Crystals with the Heusler structure that contain tungsten: search for a given lattice parameter a

To find which of 12 crystals with the Heusler structure that contain tungsten reaches a lattice parameter a of 6.1933 Å within 0.0200 Å, we ran MACE-MPA-0 calculations in MACE, one candidate at a time. The table below gives the known mean atomic mass of each candidate.

| candidate | mean atomic mass (u) |
|---|---|
| AlCo2W | 82.2 |
| TiAlW2 | 110.6 |
| AlIr2W | 148.8 |
| AlNi2W | 82.1 |
| AlRu2W | 103.2 |
| Ta2CoW | 151.2 |
| AlCu2W | 84.5 |
| V2FeW | 85.4 |
| MnW2Si | 112.7 |
| AlFe2W | 80.6 |
| RuWGe2 | 107.5 |
| Al2NiW | 74.1 |

We used a trend from earlier results for crystals with the Heusler structure that contain tungsten: those with a higher mean atomic mass mostly have a larger lattice parameter a.

For V2FeW, the first candidate, the result was 5.9840 Å.

Too low. The next candidate, MnW2Si, had a higher mean atomic mass of 112.7 u and came out at 6.0310 Å.

Since the result was too low, we chose AlIr2W, with a higher mean atomic mass (148.8 u). Its result was 6.1899 Å.

That matched the target of 6.1933 Å, and no further crystals were checked.